The pressure is varied until the change in volume per atom of BaSrZr2O6 (P4/mmm), calculated with PBEsol in SIESTA, lies within 0.1 % of -3.4 %. Calculations are available only at 1.5, 3, 4.5 and 6 GPa.

At 4.5 GPa, the first run gives -2.6 %. The result lies above the target, and one run cannot tell which way to move. Trying 3 GPa gives -1.8 %. Through the last two results, a straight line meets the target at about 6.0 GPa, so the next run is at 6 GPa. It gives -3.4 %. That is close enough to -3.4 %. The search needed three runs in all.